Searching crystals of space group P4/mmm for a target Young's modulus

Which of these 10 crystals of space group P4/mmm has a Young's modulus of 262.7 GPa, within 4.0 GPa? We find out by running MEAM in LAMMPS on one candidate at a time. We know the mean nearest-neighbour distance of every candidate from earlier calculations. The table shows them.

| candidate | mean nearest-neighbour distance (Å) |
|---|---|
| Mn4FeCo3 | 2.4507 |
| Co5Pd | 2.5132 |
| CoNi | 2.4971 |
| Mn2FeCo | 2.4627 |
| MnFe2Ni9 | 2.5078 |
| MnFe2CoNi8 | 2.5055 |
| MnFe2Ni3 | 2.4953 |
| MnCoNi6 | 2.4969 |
| Mn3Fe13 | 2.4852 |
| MnFe5CoNi | 2.4727 |

Earlier results for crystals of space group P4/mmm show that those with a larger mean nearest-neighbour distance mostly have a higher Young's modulus. We use that to pick which candidate to try. We try MnFe5CoNi first and find 183.6 GPa. Too low. We move to a larger mean nearest-neighbour distance and take MnFe2Ni9, whose mean nearest-neighbour distance is 2.5078 Å. It gives 222.8 GPa. The result is below the target, so we go for a larger mean nearest-neighbour distance. With Co5Pd, at 2.5132 Å, we get 263.3 GPa. Co5Pd gives 263.3 GPa, which meets the target of 262.7 GPa after three runs.